At which biaxial strain in the (001) plane does GeSn (I2_12_12_1) have a mean nearest-neighbour distance of 2.615 Å, to within 0.001 Å? Calculations with PET-OMat-S in UPET are used to answer this. At present, the calculations can be carried out at -2.4, -1.6, -0.8 and 0 % only.

The first run, at 0 %, gives 2.623 Å. So far the result is too high. It is known that stretching a crystal usually moves its atoms apart. Following this, the search moves to -0.8 % and obtains 2.615 Å. The search is complete after two runs, since the value meets the tolerance.